Search among phosphorus-doped crystals that contain oxygen for a target substitution energy

Sought is the crystal among 9 phosphorus-doped crystals that contain oxygen with a substitution energy of 4.513 eV, within 0.090 eV. The substitution energy is calculated one candidate at a time with SevenNet-0+D3(BJ) in SevenNet. Values of distance to the site's neighbours already calculated for the candidates are collected in the following table.

<table>
<tr><th>candidate</th><th>crystal structure</th><th>defect</th><th>mean distance to neighbours (Å)</th></tr>
<tr><td>InGaZnO4</td><td>R3m</td><td>P-doped, cell of 28 atoms</td><td>2.368</td></tr>
<tr><td>La5YO9</td><td>Cm</td><td>P-doped, cell of 30 atoms</td><td>2.802</td></tr>
<tr><td>TiSi2O6</td><td>C2</td><td>P-doped, cell of 36 atoms</td><td>2.255</td></tr>
<tr><td>HfZn2O4</td><td>spinel</td><td>P-doped, cell of 28 atoms</td><td>2.406</td></tr>
<tr><td>LiNbO2</td><td>P6_3/mmc</td><td>P-doped, cell of 32 atoms</td><td>2.279</td></tr>
<tr><td>Mg6ZnCdO8</td><td>P4/mmm</td><td>P-doped, cell of 32 atoms</td><td>2.526</td></tr>
<tr><td>ZnCdSiO4</td><td>I2_12_12_1</td><td>P-doped, cell of 28 atoms</td><td>2.219</td></tr>
<tr><td>MgZn3O4</td><td>P3m1</td><td>P-doped, cell of 32 atoms</td><td>2.237</td></tr>
<tr><td>ScTa2AlO8</td><td>Imm2</td><td>P-doped, cell of 36 atoms</td><td>2.364</td></tr>
</table>

For phosphorus-doped crystals that contain oxygen, earlier calculations indicate that the substitution energy is mostly higher where the distance to the site's neighbours is larger. Candidates are selected with this in mind.

1. The first candidate is P-doped LiNbO2, with a substitution energy of 4.679 eV.
2. Too high. A smaller distance to the site's neighbours is chosen next, that of P-doped TiSi2O6 (2.255 Å), which yields 5.717 eV.
3. Contrary to the rule of thumb, P-doped TiSi2O6 lies further from the target, which shows that the distance to the site's neighbours alone does not decide. The search goes on. Since the value is too high, P-doped ZnCdSiO4 is calculated next for its smaller distance to the site's neighbours of 2.219 Å. The result is 4.505 eV.

With three runs made in total, this crystal is identified as the one sought.